### SrCu2O2 (I4_1/amd): solving for the strain along [001] under uniaxial stress that yields a given mean nearest-neighbour distance

We want to find the strain along [001] under uniaxial stress at which SrCu2O2 (I4_1/amd) has a mean nearest-neighbour distance of 1.980 Å, give or take 0.002 Å. The runs use optB86b-vdW in VASP. The set of settings that can be run is fixed to -2, -1, 0, +1 and +2 %.

At 0 %, the first calculation comes out at 1.970 Å. The result so far is too low. Since stretching a crystal usually moves its atoms apart, the next run moves to +2 %, which gives 1.987 Å.

From the last two runs, a linear estimate lands at about +1.2 %. The closest setting we have is +1 %. There the value is 1.979 Å. The result falls within the tolerance, which completes the search.

All runs are summarised in the following table, kept in the order in which they ran.

| strain (%) | mean nearest-neighbour distance (Å) |
|---|---|
| 0 | 1.970 |
| 2 | 1.987 |
| 1 | 1.979 |